# Target minimum direct gap among single layers that contain sulfur

I look among 9 single layers that contain sulfur for one with a minimum direct gap of 1.171 eV within 0.030 eV, calculating each candidate in turn with WC in SIESTA. From earlier calculations, I already have the mean nearest-neighbour distance for every candidate:

| candidate | mean nearest-neighbour distance (Å) |
|---|---|
| ZrSeS | 2.5978 |
| Ga2SeS | 2.4050 |
| Al4TeSeS2 | 2.3948 |
| Sn2Se3S | 2.6713 |
| Mo2Se3S | 2.4703 |
| Ga4TeSeS2 | 2.4155 |
| PtSeS | 2.4465 |
| GeBiSbS4 | 2.6531 |
| HfSn3S8 | 2.5753 |

Among single layers that contain sulfur, those with a larger mean nearest-neighbour distance have mostly shown a smaller minimum direct gap in earlier results. I relied on this when selecting candidates.

Al4TeSeS2 comes first, and its minimum direct gap is 1.342 eV. Too high, so next comes PtSeS with a larger mean nearest-neighbour distance of 2.4465 Å, giving 1.607 eV. The result for PtSeS moved away from the target, against the rule of thumb, so the mean nearest-neighbour distance is not all that counts. I continue the search. Since the value is above the target, I choose HfSn3S8, whose mean nearest-neighbour distance is larger at 2.5753 Å. Its result is 1.170 eV. This crystal meets the target of 1.171 eV, which ends the search.